We search 12 crystals that contain selenium for an effective hole mass of 0.22 mₑ, within 0.03 mₑ, calculating one candidate at a time with optB88-vdW in CP2K. The geometries were taken from an earlier relaxation with PBEsol.

The band gap of each candidate, known from earlier calculations, is listed below.

```
candidate     structure  band gap (eV)
Hf4SeS7             R3m          0.492
La2SeO2           P-3m1          2.298
Mg2Cd4Te3Se3       P3m1          0.542
Mg2Zn3Se2S3         R3m          1.851
ZnCd4Se3S2         Imm2          0.765
ZrPbSeO2         P4/mmm          1.068
Zn4Te3Se          P-43m          1.044
Cd10Se9S             Cm          0.551
Mg3Cd5SeS7         P3m1          1.170
Zn5SeS4             R3m          1.584
MgCd3Se3S           R3m          0.869
Na8Se3S           Pm-3m          2.158
```

Earlier results for crystals that contain selenium show that those with a larger band gap mostly have a larger effective hole mass. This trend guides the choice of candidates. The search begins with Mg3Cd5SeS7. Its effective hole mass is 0.45 mₑ. This is too high, so a crystal with a smaller band gap is next: Cd10Se9S, with a band gap of 0.551 eV. It gives 0.16 mₑ. From a straight line through the two latest results, the target corresponds to a band gap of roughly 0.679 eV. Among the remaining crystals, ZnCd4Se3S2 (0.765 eV) is closest. Its result is 0.22 mₑ. This crystal meets the target of 0.22 mₑ within the tolerance, and the search stops.